We search 12 crystals of space group P3m1 for a minimum direct gap of 4.3 eV, allowing 0.1 eV. The minimum direct gap of each candidate is computed separately with G0W0@PBE in VASP 6.6.1. The crystal structures had been relaxed with PBE before these calculations.

The table below lists the mean atomic mass of each candidate, which is already known:

```json
[
  {"candidate": "Al2InSb3", "mean atomic mass (u)": 89.01},
  {"candidate": "AlGaSbAs", "mean atomic mass (u)": 73.35},
  {"candidate": "AlGa2N3", "mean atomic mass (u)": 34.74},
  {"candidate": "InBN2", "mean atomic mass (u)": 38.41},
  {"candidate": "Zn4TeSeS2", "mean atomic mass (u)": 66.53},
  {"candidate": "Al2GaN3", "mean atomic mass (u)": 27.62},
  {"candidate": "Mg2ZnCdO4", "mean atomic mass (u)": 36.30},
  {"candidate": "LiAgF2", "mean atomic mass (u)": 38.20},
  {"candidate": "ScGaIn2N4", "mean atomic mass (u)": 50.04},
  {"candidate": "Al4As3P", "mean atomic mass (u)": 45.46},
  {"candidate": "MgZn2Se3", "mean atomic mass (u)": 65.33},
  {"candidate": "YAgSe2", "mean atomic mass (u)": 88.68}
]
```

In earlier results for crystals of space group P3m1, the mean atomic mass and the minimum direct gap mostly moved in opposite directions, with a higher mean atomic mass matching a smaller minimum direct gap. This informs which candidate comes next.

Starting with Al4As3P, we obtain 2.5 eV. The result falls short of the target. We move to a lower mean atomic mass and take Al2GaN3 (27.62 u), which yields 4.2 eV. This crystal falls within the tolerance and is therefore the match. The search took two runs.